Among 13 crystals of space group Fd-3m, I looked for one with a mean nearest-neighbour distance of 2.295 Å, within 0.030 Å. I calculated the mean nearest-neighbour distance with r2SCAN in the unnamed code, one candidate at a time.

For all candidates the mean atomic mass was known beforehand, as listed here.

```
candidate  mean atomic mass (u)
La2Ti2O7                   44.1
Fe3O4                      33.1
LiTe2O6                    39.8
Ge3N4                      39.1
La2Zr2O7                   52.0
Zr2C                       64.8
Ni3O4                      34.3
Y2Pt2O7                    61.8
La2Sn2O7                   57.0
In3Te4                    122.1
Sn2As2O7                   45.4
LiZn                       36.2
La2Hf2O7                   67.9
```

I chose candidates using a trend from earlier results for crystals of space group Fd-3m. Within this group, a higher mean atomic mass is mostly accompanied by a larger mean nearest-neighbour distance.

1. I calculated La2Zr2O7 first. The result was 2.170 Å.
2. To bring the value up, I turned to a crystal with a higher mean atomic mass. That was Y2Pt2O7, at 61.8 u, which gave 2.070 Å.
3. Y2Pt2O7 did not follow the rule of thumb: its result moved away from the target. So the mean atomic mass is only part of the picture, and the search continued. To bring the value up, I turned to a crystal with a higher mean atomic mass. That was Zr2C, at 64.8 u, which gave 2.295 Å.

This crystal is the one I was looking for, so the search ends here.